## A screen of crystals that contain magnesium by longitudinal speed of sound

Out of 10 crystals that contain magnesium, which one has a longitudinal speed of sound of 3.852 km/s (within 0.100 km/s)? To find out, we calculated the longitudinal speed of sound for the candidates one after the other, using PET-OMat-S in UPET. Earlier calculations give us the volume per atom of each candidate, listed in the following table.

```
candidate	structure	volume per atom (Å³)
MgZnCd6Se5S3	Cm	27.29
MgCoF4	Cmmm	11.74
LiMg	CsCl type	20.05
LaMgAlAu	F-43m	23.15
Mg2Re2O7	Fd-3m	11.80
Y2MgCdNi	Cmmm	23.44
MgHg4Te2Se3	R3m	32.47
Mg8Si3Ge	Pm-3m	21.60
MgZnCd2S4	I-4	23.77
LiMg7	P-6m2	22.16
```

Previous results for crystals that contain magnesium suggest that the volume per atom and the longitudinal speed of sound tend to move in opposite directions: a larger volume per atom mostly means a lower longitudinal speed of sound. We let this guide our choice.

First we calculated MgHg4Te2Se3: 2.874 km/s. Since this is too low, the next candidate should have a smaller volume per atom. We chose MgZnCd6Se5S3 (27.29 Å³) and got 3.876 km/s. So this is the crystal we were looking for.